### The density of HfO2 (P4_2/nmc) as a function of strain along [110] under uniaxial stress

We seek the strain along [110] under uniaxial stress that brings the density of HfO2 (P4_2/nmc) to 10.370 g/cm³. The tolerance is 0.009 g/cm³. Calculations use r2SCAN in the unnamed plane-wave code. Calculations are available only at -1, 0, +1 and +2 %.

At −1 %, the result is 10.563 g/cm³. So far the value is too high. The next setting is +1 %, chosen because stretching a crystal usually lowers its density. It gives 10.440 g/cm³.

A straight line through the last two points meets the target near +2.1 %. We take +2 %, the nearest setting, which gives 10.375 g/cm³. The tolerance is met, and the search ends here.